Screening crystals that contain zinc for a crystal with a given elastic constant C44

To find a crystal among 9 crystals that contain zinc whose elastic constant C44 is 35.1 GPa, within 2.0 GPa, we run vdW-DF-cx calculations in SIESTA for one candidate at a time. For each candidate the formation energy is already known from earlier calculations. These values are collected below.

| candidate | structure | formation energy (eV/atom) |
|---|---|---|
| CaZnTe2 | R-3m | −0.89 |
| ZnGeN2 | R3m | −0.34 |
| Zn6Mo | Fm-3m | 0.03 |
| ZnPbSeS | R3m | −0.64 |
| Cu2ZnSnS4 | I-42m | −0.59 |
| MgZnSe2 | P3m1 | −0.94 |
| MgZnSe2 | R-3m | −0.90 |
| TiZnCu2S4 | I-42m | −0.91 |
| MgZn4Se2S3 | R3m | −0.87 |

In earlier results for crystals that contain zinc, the formation energy and the elastic constant C44 mostly rise together, those with a higher formation energy having a higher elastic constant C44. We follow this trend in choosing.

The first candidate is MgZnSe2 (P3m1), and its elastic constant C44 comes out as 13.1 GPa.

Being below the target, this points to a higher formation energy, so we try ZnPbSeS at −0.64 eV/atom. It yields 34.8 GPa.

That settles the search: this crystal is the one that was looked for.